Let's find which biaxial strain in the (100) plane brings the volume per atom of MgZn2O3 (Cm) to 12.71 Å³, within 0.02 Å³. The calculations use MACE-MPA-0 in MACE 0.3.16. The set of possible runs is limited to 0, +1.2, +2.4 and +3.6 %.

We start at +2.4 % and get 12.58 Å³. The value so far is too low. We know that stretching a crystal usually gives it more volume, so the next setting should lie on the side that corrects this. That points to +3.6 %, which gives 12.71 Å³. So the result falls within the tolerance, and the search is finished after two runs.